Finding the share of In replaced by Al that gives ScIn3O6 (R3) a chosen density

We want to find the share of In replaced by Al at which ScIn3O6 (R3) has a density of 5.135 g/cm³, give or take 0.100 g/cm³. To do so, we run calculations with PBEsol in VASP. It helps to keep in mind that the calculations cover just 0, 33.3, 66.7 and 100 %, and nothing beyond these settings.

At 33.3 %, the starting point, the result is 5.825 g/cm³. The value is above the target, but from one run we cannot yet tell which way the setting should change. A second run at 0 % gives 6.449 g/cm³.

A straight line through the last two runs reaches the target at about 70 %. The nearest available setting is 66.7 %, which gives 5.148 g/cm³. The value now falls within the accepted range around the target, so the search is complete after three runs.